Exercise: which of 10 crystals of space group Cmmm that contain oxygen has a Debye temperature of 824 K, within 20 K? The Debye temperature is calculated with MACE-MPA-0+D3(BJ) in MACE, one candidate at a time. From earlier calculations, the candidates have the following values of volume per atom.

```
candidate   volume per atom (Å³)
SnSiO4                     10.05
GeTeO4                     12.04
SiGeO4                      8.72
LiTa2AgO6                  11.96
VAlO4                       9.47
TaPO4                       9.98
HfTeO4                     13.47
SiTeO4                     10.99
SnTeO4                     13.55
Ba2CaTi3O9                 12.42
```

For crystals of space group Cmmm that contain oxygen, earlier results show that those with a larger volume per atom mostly have a lower Debye temperature, so the choice follows volume per atom. First, SnTeO4. Its Debye temperature comes out as 423 K. To bring the value up, we choose a smaller volume per atom. TaPO4 has 9.98 Å³ and gives 514 K. This is too low, so a crystal with a smaller volume per atom comes next: SiGeO4, with a volume per atom of 8.72 Å³. It gives 917 K. A straight line through the last two results puts the target at a volume per atom of about 9.01 Å³. Of the crystals left, VAlO4 comes nearest (9.47 Å³), and it gives 824 K. The search ends here: this crystal is the one sought, after four runs.